To find which of 10 crystals that contain phosphorus has a minimum direct gap of 0.647 eV within 0.050 eV, I calculated the minimum direct gap for one candidate at a time with PBE in GPAW 26.7.0. The crystal structures were relaxed beforehand with PBEsol, not with the method used for these values. Here are the candidates with their mean atomic mass, which is known beforehand.

```
candidate,structure,mean atomic mass (u)
BaPCl,I4mm,67.9
AlGa4InP6,Cm,50.5
Ga2AsP,Pmn2_1,61.3
AgP2,P2_1/c,56.6
GaInAsP,R3m,72.6
AlGa2AsP2,Cm,50.5
Al2Ga2AsP3,Amm2,45.2
AlGa7P8,P3m1,47.7
BaLiGaP2,I-4m2,55.2
AlGaInP3,Cm,50.7
```

For crystals that contain phosphorus, previous results suggest that the mean atomic mass and the minimum direct gap tend to move in opposite directions. So a candidate with a higher mean atomic mass is likely to have a smaller minimum direct gap.

1. I started with GaInAsP, which gives 0.422 eV.
2. We are below the target, so I chose BaPCl, which has a lower mean atomic mass (67.9 u). The calculation gives 0.356 eV.
3. Contrary to the rule of thumb, BaPCl ends up further from the target, so other things besides the mean atomic mass matter. To bring the value up, the next candidate needs a lower mean atomic mass. That is AgP2, with 56.6 u, which gives 0.659 eV.

So this crystal is the one, found after three runs.